Which of the 9 crystals of space group R3m reaches a mean nearest-neighbour distance of 2.8090 Å, within 0.0200 Å? The candidates are calculated in turn with rVV10, using the unnamed plane-wave code.

For all candidates, the mean atomic mass is known in advance:

| candidate | mean atomic mass (u) |
|---|---|
| GaSe | 74.35 |
| CdSnTeSe | 109.42 |
| HgSnTeSe | 131.47 |
| GeSb2Te2Se2 | 104.18 |
| Ge2BiSbTe5 | 123.78 |
| TiTe2 | 101.02 |
| GaInTe2Se | 103.74 |
| Zn3GeO4 | 41.60 |
| ZnSnTeSe | 97.67 |

Among crystals of space group R3m, a higher mean atomic mass has mostly been found together with a larger mean nearest-neighbour distance in earlier results. The search makes use of this.

The search opens with Zn3GeO4. Its mean nearest-neighbour distance is 2.0129 Å.

Too low. We move to a higher mean atomic mass and take GeSb2Te2Se2, whose mean atomic mass is 104.18 u. The result is 2.9337 Å.

A linear estimate from the last two results suggests a mean atomic mass of about 95.71 u. The closest remaining candidate is ZnSnTeSe, at 97.67 u, which yields 2.7321 Å.

A straight line through the last two results puts the target at a mean atomic mass of about 100.15 u. Of the remaining candidates, TiTe2 comes nearest (101.02 u), and it gives 2.8218 Å.

This crystal is therefore the one that was sought, and the search ends here.